## AlGa5Se6 (single layer): finding the share of Ga replaced by In for a given lattice parameter a

Target: a lattice parameter a of 6.91 Å for AlGa5Se6 (single layer), within 0.02 Å. Variable: share of Ga replaced by In. Method: PET-OMat-S+D3(BJ) in UPET. Only the following settings are available: 0, 20, 60, 80 and 100 %.

The search begins at 0 %, with a result of 6.54 Å. The first run used a setting at one end of the range. Its result was too low. Only settings on one side remain. The next run uses 60 % and gives 6.74 Å. Right direction, too short a step. So 80 % is next. Result: 6.82 Å. The step was in the right direction. It was too small. At 100 % the value is 6.90 Å. This lies within the tolerance. The search ends.